Which of 9 crystals that contain ruthenium has a maximum zone-centre phonon frequency without LO shift of 290.78 cm⁻¹, within 30.00 cm⁻¹? The maximum zone-centre phonon frequency without LO shift is calculated with HSEsol in the unnamed code, one candidate at a time. The volume per atom of each candidate, known from earlier calculations, is listed below.

```
candidate   structure  volume per atom (Å³)
RuMo             Pmma                  14.0
Ca2ScRuO6       Fm-3m                  11.9
PtRu3      Cu3Au type                  13.4
Nb2Ru          I4/mmm                  16.0
RuMo2          I4/mmm                  14.6
Ta2Ru          I4/mmm                  16.1
Sr2ScRuO6       Fm-3m                  12.3
Ba2ScRuO6       Fm-3m                  13.0
AlRu        CsCl type                  12.9
```

Within crystals that contain ruthenium, earlier results show volume per atom and maximum zone-centre phonon frequency without LO shift mostly moving in opposite directions, a larger volume per atom with a lower maximum zone-centre phonon frequency without LO shift. This guides the search.

The search starts with Ba2ScRuO6, which gives 803.95 cm⁻¹. Too high. Next is a crystal with a larger volume per atom: Nb2Ru, at 16.0 Å³. It gives 282.36 cm⁻¹. That is close enough to the target, and this crystal is the one looked for.